We want to find the biaxial strain in the (10-10) plane at which AlIn3O6 (R3) has a band gap of 1.92 eV, give or take 0.01 eV. To do so, we run calculations with LDA in Quantum ESPRESSO 7.5. The calculations can only be carried out at a fixed set of settings, namely -2, -1, 0, +1 and +2 %.

The search opens at 0 %, with a result of 1.89 eV. This falls short of the target. One result alone cannot tell us the direction to go, so we try +2 % next and get 1.71 eV.

Since the last change made things worse, the next run goes the other way, to -2 %. The result is 1.95 eV. The target is now enclosed by the results at -2 % and 0 %. The next step is -1 %, between them, which yields 1.92 eV. This run, at -1 %, gives 1.92 eV and meets the target. In all, four runs were needed.